The target is a volume per atom of 21.22 Å³ for CdZnS2 (P-4m2), within 0.08 Å³, and the variable to adjust is the pressure. Each run was a calculation with PBEsol in the unnamed code. Only a fixed set of settings was available for the calculations, namely 0, 1.5, 3 and 4.5 GPa, so the answer has to be one of these.

A first run was made at 4.5 GPa, and the result is 20.59 Å³. It is known that pressure lowers the volume per atom. As the result up to this point was too low, this pointed towards 3 GPa, which gave 20.96 Å³.

A linear estimate from the last two runs puts the target at roughly 1.9 GPa, so the next run was at 1.5 GPa, the closest setting available. It gives 21.36 Å³. No setting gave a result within the tolerance. The target of 21.22 Å³ lies between the results for 1.5 GPa and 3 GPa, which are neighbouring settings, but neither is close enough. The nearer of the two is 1.5 GPa, with 21.36 Å³, and a straight line between the two results reaches the target at about 2.0 GPa.